The biaxial strain in the (100) plane at which WMoN2 (Pmc2_1) reaches a target mean nearest-neighbour distance

We want to find the biaxial strain in the (100) plane at which the mean nearest-neighbour distance of WMoN2 (Pmc2_1) reaches 2.1310 Å, within 0.0030 Å. To answer this, we run calculations with r2SCAN in VASP 6.6.1. The calculations are possible at -3, -1.5, 0, +1.5 and +3 % and at no other setting.

The first run, at 0 %, gives 2.1650 Å.

The current value is too high, and stretching a crystal usually moves its atoms apart. The next setting is therefore -3 %. It returns 2.1315 Å. This lies within the tolerance of the target, so the search ends after two runs.